Here we have 12 crystals of space group R3m, and we want the one whose density is 6.44 g/cm³, within 0.10 g/cm³. We'll compute density candidate by candidate with r2SCAN in VASP.

For guidance, this is the known mean atomic mass of each candidate:

| candidate | mean atomic mass (u) |
|---|---|
| In2BiP | 117 |
| Zn6CdTe4Se3 | 89 |
| Si9Ge | 33 |
| Hf2Si3Ge3C2 | 68 |
| B5As4P | 38 |
| Al4As3P | 45 |
| ScB4N5 | 16 |
| NbSi4C5 | 27 |
| TiTaC | 80 |
| AlSbPN | 48 |
| Cd2AsI | 107 |
| Cd5Te4Se | 115 |

Earlier results for crystals of space group R3m show that those with a higher mean atomic mass mostly have a higher density. We can use that to guide the choice.

We start with ScB4N5, and its density comes out at 3.63 g/cm³. Too low. Next is Hf2Si3Ge3C2, whose mean atomic mass is higher at 68 u, and it gives 6.38 g/cm³. So this is the crystal we were looking for.